## Matching a wanted minimum direct gap within crystals of space group P-3m1

Among 11 crystals of space group P-3m1, we look for one with a minimum direct gap of 1.929 eV, within 0.100 eV. Each candidate is calculated in turn with PBEsol+D3(BJ) in GPAW 26.7.0. The mean atomic mass of each candidate is already known and listed below.

```
candidate  mean atomic mass (u)
Mg3P2                     26.97
Mg3As2                    44.55
MgH2O2                    11.66
La2O3                     65.16
CaMg2Bi2                 101.33
BSe                       44.89
BS                        21.44
Ga2SeS                    62.62
CaZn2P2                   46.56
CaMg2Sb2                  66.44
CaMg2As2                  47.71
```

Previous work on crystals of space group P-3m1 shows that their mean atomic masses and minimum direct gaps mostly move in opposite directions, which guides the selection.

First comes BS, whose minimum direct gap is 2.932 eV. The result is above the target. We turn to Mg3As2, whose mean atomic mass is higher at 44.55 u, and obtain 1.109 eV. Based on a straight line through the last two values, the target lies at a mean atomic mass of approximately 34.15 u. The closest candidate not yet calculated is Mg3P2, at 26.97 u, and its result is 1.952 eV. Its value matches the target of 1.929 eV within the tolerance, so this is the crystal the search looked for.